We want the biaxial strain in the (0001) plane at which GaIn3Se4 (P3m1) has a mean nearest-neighbour distance of 2.598 Å, give or take 0.001 Å. The runs below use PET-MAD-S 1.6+D3(BJ) in UPET 0.3.1. You can't pick an arbitrary value here. Runs are possible only at -0.5, 0, +0.5 and +1 %.

At +1 % the result is 2.610 Å. At this point the result is too high. The physics helps here: stretching a crystal usually moves its atoms apart. So +0.5 % is the sensible next step, and it returns 2.606 Å. From the last two results, a straight line hits the target at roughly -0.50 %. The nearest setting, -0.5 %, gives 2.596 Å. The results at -0.5 % and +0.5 % fall on either side of the target. A run at 0 %, between the two, gives 2.601 Å. No setting hits the target. The neighbouring settings -0.5 % and 0 % give results on either side of 2.598 Å, but neither is within the tolerance. The closer one is -0.5 %, with 2.596 Å. A straight line between the two results reaches 2.598 Å at about -0.30 %.